This search looks for the pressure at which Si2SnCO8 (P3m1) has a minimum direct gap of 2.782 eV, within 0.020 eV. Each run uses PBEsol in the unnamed plane-wave code. Runs are available only at 0, 1.5, 3, 4.5 and 6 GPa.

At 0 GPa, the first run gives 2.672 eV. The starting setting was the most extreme one available. Its value fell short of the target. Settings on the far side do not exist, so the search moved the other way. With 1.5 GPa, the value is 2.788 eV. The target of 2.782 eV is reached within the tolerance. The search ends here after two runs. Between the runs, interpolation gives about 1.42 GPa for exactly 2.782 eV.